For Si3GeSn2N8 (Pm), the task is to find the biaxial strain in the (001) plane at which the density comes to 4.80 g/cm³, give or take 0.01 g/cm³. The runs were done with PBEsol in Quantum ESPRESSO. Keep in mind that we can only run the calculations at 0, +0.75, +1.5 and +2.25 %, so the answer has to be one of those settings.

A first run at +2.25 % gives 4.69 g/cm³. The current result is too low, and stretching a crystal usually lowers its density. Putting those two together, the next setting to try was +0.75 %. It gave 4.78 g/cm³. Still not there, although the change went the right way. The next setting is 0 %, further on, and it gives 4.83 g/cm³. No setting hits the target. The results for 0 % and +0.75 %, which are neighbours in the range, bracket 4.80 g/cm³, but neither is within the tolerance. The closer of the two is +0.75 %, at 4.78 g/cm³. A straight line between them reaches 4.80 g/cm³ at about +0.45 %.